Dependence of the density of states near the Fermi level of NbPI (P-6m2) on biaxial strain in the (0001) plane

Calculations with LDA in PySCF were used to establish at which biaxial strain in the (0001) plane the density of states near the Fermi level of NbPI (P-6m2) comes to 0.940 states/eV per atom, with a tolerance of 0.008 states/eV per atom. All structures were relaxed beforehand with PBE+D3(BJ), and these geometries were kept for the present calculations. Of all conceivable settings, runs are possible only at 0, +0.5, +1 and +1.5 %.

At +1 %, the first calculation yielded 1.059 states/eV per atom. As the result lies above the target and the trend is not yet known, a second point was calculated at +0.5 %, with the result 1.004 states/eV per atom. Joining the last two results by a straight line puts the target at roughly -0.08 %. At 0 %, the nearest available setting, the result was 0.938 states/eV per atom. The required value of 0.940 states/eV per atom is reproduced within the tolerance. No further settings were tried.